**Which of the films that contain oxygen has the wanted electron affinity**

Target electron affinity: 0.84 eV, within 0.10 eV. Candidates: 9 films that contain oxygen. Calculated one by one, HSE06@PBE, GPAW 26.7.0. Structures were relaxed beforehand with a different method, r2SCAN.

Earlier calculations give the band gap of each candidate. They are listed below.

```
candidate      crystal structure    film  band gap (eV)
Na2Be2O3(001)             P2_1/c   9.8 Å            4.6
NaHO(010)                 P2_1/m  15.2 Å            4.1
Li2SO4(100)               P2_1/c   8.1 Å            7.6
TaNbO5(010)               P2_1/m   5.7 Å            4.2
Zn2SnO4(010)                Pbam   9.7 Å            3.3
La2O3(0001)                P-3m1  18.1 Å            5.6
HfGeO4(10-10)             P6_3mc   5.2 Å            2.9
Li2O(111)           antifluorite  10.5 Å            4.3
Li2GeO3(100)              Cmc2_1   9.7 Å            5.6
```

We pick using a trend seen before in films that contain oxygen. Those with a larger band gap mostly have a smaller electron affinity. The trend is not assumed beyond films that contain oxygen.

Run 1 is Na2Be2O3(001). Its electron affinity comes out at 1.40 eV. Over target, so larger band gap next. Candidate La2O3(0001), band gap 5.6 eV. Result: 0.97 eV. The value is too high. With a larger band gap of 7.6 eV, Li2SO4(100) is next and gives 0.90 eV. So this crystal meets the target of 0.84 eV. Search finished after three runs.